**Ge5SnN8 (Pm): setting the formation energy by share of Ge replaced by Si**

Sought here is the share of Ge replaced by Si that gives Ge5SnN8 (Pm) a formation energy of -0.8243 eV/atom within 0.0400 eV/atom. The values come from PBEsol in SIESTA 5.4.2. Runs are possible only at 0, 40, 60, 80 and 100 %.

With 60 % as the starting point, the value is -0.6466 eV/atom.

One point cannot show which way lowers the value, so a second run is made at 40 %: -0.4754 eV/atom.

From the last two results, a straight line suggests roughly 81 %. The nearest choice is 80 %, which gives -0.8474 eV/atom.

This falls within the tolerance, so the search for -0.8243 eV/atom ends with three runs.